Out of 11 crystals of space group Pm that contain silicon, which one has a shear modulus of 85.9 GPa (within 3.0 GPa)? To find out, we calculated the shear modulus for the candidates one after the other, using MACE-MPA-0 in MACE. The table below lists the formation energy of each candidate, taken from earlier calculations.

| candidate | formation energy (eV/atom) |
|---|---|
| NiPt3Si2Ge2 | −0.534 |
| Ni3PdSi4 | −0.502 |
| Ni4SiSn3 | −0.228 |
| NiPdPt2Si2Ge2 | −0.508 |
| NbPt4MoSi6 | −0.631 |
| Ir4Si3Ge | −0.605 |
| TiNiPdPtSi4 | −0.516 |
| Zr6HfTaSi8 | −0.869 |
| Si5Ge5C2 | 0.307 |
| Nb2W2Si7Ge | −0.385 |
| Co2NiPtSi4 | −0.569 |

Previous results for crystals of space group Pm that contain silicon suggest that the formation energy and the shear modulus tend to move in opposite directions: a higher formation energy mostly means a lower shear modulus. We let this guide our choice. For Ni3PdSi4, our first candidate, we get a shear modulus of 69.7 GPa. The result is too low. NbPt4MoSi6, with a formation energy of −0.631 eV/atom, is a candidate with a lower formation energy, and it gives 85.0 GPa. This crystal fits the target of 85.9 GPa, and the search ends after two runs.